# Search for the biaxial strain in its plane that gives Ga2SeS (single layer) the wanted ionisation energy

Using VASP with r2SCAN, a series of runs for Ga2SeS (single layer) was made to locate the biaxial strain in its plane that gives an ionisation energy of 6.171 eV to within 0.006 eV. The geometries used here come from an earlier relaxation with PBE. Only the settings 0, +1, +2 and +3 % were accessible in the calculations.

The first run, at 0 %, gives 6.260 eV. At the outermost setting the value already exceeded the target, which leaves settings on one side only. Of these, +1 % is run next, with a result of 6.214 eV. From a straight line through the two most recent results, the target should be met at roughly +1.9 %. At +2 %, the nearest available setting, the result is 6.173 eV. Since this is within the tolerance, no further runs are needed, and the search is complete after three runs.